We search 15 crystals that contain zirconium for one with a density of states near the Fermi level of 1.056 states/eV per atom, within 0.030 states/eV per atom. Each candidate is calculated separately with PBEsol in VASP.

We already have the mean nearest-neighbour distance of every candidate from earlier calculations. The table shows them.

| candidate | structure | mean nearest-neighbour distance (Å) |
|---|---|---|
| ZrHf4CN4 | R3m | 2.253 |
| ScZrTaV | Pmm2 | 2.837 |
| ZrNbSiGe | Pmm2 | 2.654 |
| Zr2TiC | P6_3/mmc | 2.476 |
| Zr2NbTe6 | C2/m | 2.832 |
| ZrCo4Mo | F-43m | 2.492 |
| ZrTi2C3 | Immm | 2.178 |
| ZrHfTi2N4 | I-4m2 | 2.162 |
| ZrTi2PtSi4 | Pm | 2.479 |
| ZrNbWC3 | P3m1 | 2.219 |
| Zr2VN | P6_3/mmc | 2.419 |
| ZrCoP2 | P4/nmm | 2.415 |
| ZrHfTi2Si4 | Pm | 2.519 |
| Sr2ZrNbO6 | I4/m | 2.143 |
| Ba2ZrVO6 | P4/mmm | 2.150 |

In crystals that contain zirconium, a higher density of states near the Fermi level mostly goes with a larger mean nearest-neighbour distance, according to earlier results. This guides the search. The first candidate is ZrNbWC3. Its density of states near the Fermi level comes out as 0.357 states/eV per atom. Too low. Next is ZrNbSiGe, whose mean nearest-neighbour distance is larger, at 2.654 Å. The result is 0.495 states/eV per atom. That falls short. A larger mean nearest-neighbour distance should help, so we take ScZrTaV with 2.837 Å. It yields 1.053 states/eV per atom. This crystal is the one we were looking for.